# Finding the pressure that gives NbAl2 (I4/mmm) a chosen volume per atom

The question here is at which pressure the volume per atom of NbAl2 (I4/mmm) reaches 15.2 Å³, to within 0.1 Å³. We answer it with PBEsol calculations in VASP 6.6.1. Runs were not possible at arbitrary settings. We could use 0, 3, 6 and 9 GPa and no others.

A first run at 3 GPa returns 15.8 Å³. The result so far is too high. Since pressure lowers the volume per atom, the next setting should lie on the side that corrects this, so we ran 6 GPa, which gave 15.5 Å³. The last two runs define a straight line, and it meets the target at about 9.0 GPa. Since 9 GPa is the nearest setting we can use, we run there and find 15.2 Å³. The value is within the tolerance, which completes the search after three runs.